The aim is to find the biaxial strain in the (001) plane at which Sr2Ti3PbO9 (P4/mmm) has a minimum direct gap of 2.115 eV, to within 0.006 eV. Each trial setting is calculated with PBE using SIESTA. Before these calculations, all structures were relaxed with a different method, r2SCAN. Runs are available at -1, -0.5, 0, +0.5 and +1 % and at no other settings.

Starting at 0 %, we get a result of 2.149 eV. The value lies above the target. One point does not show the direction of change, so we try +0.5 % next and get 2.175 eV. A straight line through the last two runs reaches the target at about −0.65 %. The nearest available setting is −0.5 %, which gives 2.117 eV. The result is close enough to the target of 2.115 eV, and no further runs are needed.